Finding the biaxial strain in the (110) plane that gives GeO2 (rutile) a chosen volume per atom

For GeO2 (rutile), the task is to find the biaxial strain in the (110) plane at which the volume per atom equals 9.309 Å³ to within 0.020 Å³. The runs below are PBEsol calculations done in the unnamed plane-wave code. Calculations are available at -2.25, -1.5, -0.75 and 0 % and at no other settings.

We start at 0 %. This gives 9.425 Å³.
We know that stretching a crystal usually gives it more volume. With the current value too high, this points to -0.75 % as the next setting, which gives 9.308 Å³.
Since this is close enough to 9.309 Å³, the search is complete.
For exactly 9.309 Å³, interpolation between the runs gives a setting of about -0.744 %.